## Ga8Te3Se3S2 (Cm): solving for the strain along [010] under uniaxial stress that yields a given minimum direct gap

At what strain along [010] under uniaxial stress does Ga8Te3Se3S2 (Cm) reach a minimum direct gap of 1.14 eV, to within 0.02 eV? To find out, we run HSE06@PBE calculations in GPAW at several settings. The structures used here were relaxed beforehand with PBE+D3(BJ). You can choose from 0, +1.5, +3 and +4.5 %. Other settings cannot be run.

Our first setting is 0 %, which gives 1.28 eV.

With the first run at the end of the range already too high, every remaining candidate lies on one side. The workflow picks +3 % and obtains 1.01 eV.

Going by a straight line through the two latest results, the target should be at roughly +1.6 %. So we take +1.5 %, the nearest available, and obtain 1.14 eV.

This is within the tolerance of the target, so the search stops here.

Every run so far appears in the table below, in the order in which it was made.

```
strain (%)  minimum direct gap (eV)
0                              1.28
3                              1.01
1.5                            1.14
```